The task is to find, among 12 crystals of space group P-6m2 that contain phosphorus, one with a mean nearest-neighbour distance of 2.60 Å within 0.03 Å. Candidates are calculated one by one with PBE+D3(BJ) in GPAW 26.7.0.

For each candidate, the mean atomic mass is already available:

| candidate | mean atomic mass (u) |
|---|---|
| NbPS4 | 42.0 |
| ScNbP2Cl2 | 45.1 |
| AlB7P8 | 21.9 |
| Cu2PBr | 59.5 |
| TaFeP2Cl2 | 61.6 |
| TaSbP2Cl2 | 72.6 |
| AlB2PN2 | 17.9 |
| NbPCl | 53.1 |
| ScTl2AsP2 | 98.4 |
| B7SbP8 | 27.8 |
| WMoP2Br2 | 83.6 |
| PTeBr | 79.5 |

The search is guided by a trend seen in earlier results for crystals of space group P-6m2 that contain phosphorus: where the mean atomic mass is higher, the mean nearest-neighbour distance is mostly larger as well. The first candidate is WMoP2Br2, with a mean nearest-neighbour distance of 2.54 Å. Too low, so the search moves to a higher mean atomic mass. The choice is ScTl2AsP2, with 98.4 u, which gives 2.61 Å. The result lies within the tolerance, so this crystal is the one sought. The search took two runs.